**Finding the biaxial strain in the (001) plane that gives SrTiO3 (cubic perovskite) a chosen maximum zone-centre phonon frequency without LO shift**

Suppose we need the maximum zone-centre phonon frequency without LO shift of SrTiO3 (cubic perovskite) to be 507.3 cm⁻¹, within 0.4 cm⁻¹. We find the biaxial strain in the (001) plane that achieves this by calculating with PBE in VASP 6.6.1 at one setting after another. The available settings are -1, 0, +1 and +2 %. Any answer therefore has to be one of these values.

A first run at 0 % returns 508.7 cm⁻¹.
This is too high, and a single run does not tell us which way to go. So we make a second run, at -1 %, which gives 529.6 cm⁻¹.
The change went in the wrong direction, so the next run is at +1 %, on the opposite side, giving 508.5 cm⁻¹.
We are closer but not there yet. Continuing in the same direction to +2 %, we find 507.4 cm⁻¹.
This result meets the target within the tolerance, so we stopped the search at this point.